Which of 10 crystals that contain boron has a density of 3.12 g/cm³, within 0.30 g/cm³? The density is calculated for one candidate at a time with PBEsol+D4 in GPAW.

As a guide, the known values of the mean atomic mass are listed below for each candidate.

| candidate | structure | mean atomic mass (u) |
|---|---|---|
| CrB2 | P6/mmm | 24.54 |
| BN | zinc blende | 12.41 |
| NbB2 | P6/mmm | 38.18 |
| BN | wurtzite | 12.41 |
| HfB2 | P6/mmm | 66.70 |
| MgB2 | P6/mmm | 15.31 |
| WB2 | P6/mmm | 68.49 |
| BP | zinc blende | 20.89 |
| TiB2 | P6/mmm | 23.16 |
| BAs | zinc blende | 42.87 |

The choice of the next candidate follows a tendency seen in earlier results for crystals that contain boron, where a higher mean atomic mass mostly goes with a higher density.

1. We start with MgB2, which gives 2.72 g/cm³.
2. Because this is too low, the search moves to TiB2, a crystal with a higher mean atomic mass of 23.16 u. Its result is 4.66 g/cm³.
3. A straight line through the last two results puts the target at a mean atomic mass of about 16.93 u. Of the crystals left, BP comes nearest, with 20.89 u, and gives 3.05 g/cm³.

With this result, the crystal sought has been found, after three runs in total.